Using PBE+D3(BJ) in VASP 6.6.1, candidates among 12 point defects in crystals that contain gallium are calculated one by one until one has a change in volume per atom within 0.100 % of 2.241 %.

Earlier calculations give the following values of distance to the site's neighbours for the candidates.

```
candidate,crystal structure,defect,mean distance to neighbours (Å)
Ga3InTe2Se2,P3m1,"Sb-doped, cell of 32 atoms",2.6308
Ga4TeSe3,P3m1,8.33% As,2.4339
Ga4Se3S,P3m1,"Sb-doped, cell of 32 atoms",2.6116
Ga3InSeS3,P3m1,"Bi-doped, cell of 32 atoms",2.7496
GaGeTe,R-3m,25% As,2.4646
GaAgSO,Pmm2,25% Cl,2.5825
Ga3InS4,P3m1,"Zn-doped, cell of 32 atoms",2.3633
GaInSeS,R3m,"I-doped, cell of 28 atoms",2.8250
Ga3As2P,P3m1,"25% Bi, +0.5% biaxial strain in the (0001) plane",2.6564
GaS,P6_3/mmc,"Pb-doped, +1% biaxial strain in the (0001) plane, cell of 32 atoms",2.6735
Ga3InTeSe3,P3m1,"Sb-doped, cell of 32 atoms",2.8205
GaInS2,P6_3mc,"Pb-doped, cell of 32 atoms",2.7005
```

Since earlier results for point defects in crystals that contain gallium mostly pair a larger distance to the site's neighbours with a larger change in volume per atom, this trend directs the search.

1. For Sb-doped Ga3InTeSe3, the first candidate, the calculation gives 0.687 %.
2. Below the target: a larger distance to the site's neighbours is needed, and I-doped GaInSeS, at 2.8250 Å, gives 2.254 %.

Match found. The search is complete after two runs.